We sought the strain along [1-100] under uniaxial stress at which BN (wurtzite) had a density of 3.51 g/cm³, within 0.01 g/cm³, and answered the question with LDA in VASP. No settings other than -1, 0, +1 and +2 % could be used for the runs.

The value obtained in the first run, at 0 %, was 3.57 g/cm³. Because stretching a crystal usually lowers its density, and the value up to this point was too high, +1 % was taken as the next setting. It yielded 3.54 g/cm³. The last two runs, joined by a straight line, pointed to about +2.0 %. The next run was therefore made at +2 %, the nearest setting available, and gave 3.51 g/cm³. Since the value was within the tolerance, the search concluded, having required three runs in all.